The question is which of 11 crystals of space group I4/mcm reaches a band gap of 1.4 eV, within 0.2 eV. We answer it by calculating one candidate after the other with MS2 in VASP. The atomic positions and cell shapes come from an earlier relaxation with PBE.

The following table gives the mean atomic mass of all candidates, known before the search begins.

```
candidate  mean atomic mass (u)
YAlO3                      32.8
ScAlO3                     24.0
Ta2Si                     130.0
KAuF4                      52.0
Ta2Ni                     140.2
SrZrO3                     45.4
Ta2Co                     140.3
LuAlO3                     50.0
LaAlO3                     42.8
Ta2Ag                     156.6
AgAuF4                     63.5
```

For crystals of space group I4/mcm, earlier results suggest that mean atomic mass and band gap mostly move in opposite directions. A candidate with a higher mean atomic mass is therefore likely to have a smaller band gap, and we choose accordingly.

The first candidate is YAlO3, and its band gap comes out as 4.0 eV.

Too high, then, and so the next candidate should have a higher mean atomic mass. We take Ta2Si (130.0 u) and find 0.0 eV.

Too low, then, and so the next candidate should have a lower mean atomic mass. We take KAuF4 (52.0 u) and find 2.8 eV.

The value lies above the target. Moving to a higher mean atomic mass, we calculate AgAuF4, whose mean atomic mass is 63.5 u, and get 1.3 eV.

That is close enough to the target of 1.4 eV, so this crystal is our answer.